The aim here is to find the biaxial strain in the (0001) plane at which the strain normal to the plane of NaSbO3 (R-3) reaches 0.373 %, to within 0.050 %. This was done with calculations using r2SCAN in VASP. Because the available runs cover just -1, -0.5, +0.5 and +1 %, the question can only be answered to the resolution of these settings.

Starting at −0.5 % gives a value of 0.282 %. It is known that a crystal that is stretched in a plane usually gets thinner across it. As the result up to this point was too low, this pointed towards −1 %, which gave 0.526 %. No setting gave a result within the tolerance. The target of 0.373 % lies between the results for −1 % and −0.5 %, which are neighbouring settings, but neither is close enough. The nearer of the two is −0.5 %, with 0.282 %, and a straight line between the two results reaches the target at about −0.69 %.